## On the biaxial strain in the (001) plane required for a prescribed in-plane stress of MgCd2HgSe4 (I-42m)

This study seeks the biaxial strain in the (001) plane that brings the in-plane stress of MgCd2HgSe4 (I-42m) to -0.568 GPa, within 0.100 GPa, by means of r2SCAN calculations with the unnamed plane-wave code. In the present work, only the settings -2.4, -1.2, +1.2 and +2.4 % were accessible to calculation.

An initial calculation at -2.4 % yields -1.093 GPa. The value obtained so far is too low. Since more stretching needs more tensile stress, the next run used -1.2 %, which gave -0.525 GPa. This falls within the tolerance, and the search is accordingly concluded.